Adjustment of biaxial strain in the (111) plane to reach the required density of Be4TeO7 (F-43m)

Calculations with PET-OMAD-S in UPET 0.3.1 were run to find the biaxial strain in the (111) plane that brought the density of Be4TeO7 (F-43m) to 4.092 g/cm³ within 0.004 g/cm³. Runs were restricted to -1.5, -1, -0.5 and 0 %.

The starting point was -1 %. The result was 4.123 g/cm³. The last result was too high. The next setting, -0.5 %, was chosen on the side indicated by the fact that stretching a crystal usually lowers its density. It gave 4.093 g/cm³. The tolerance was met, and the search ended here.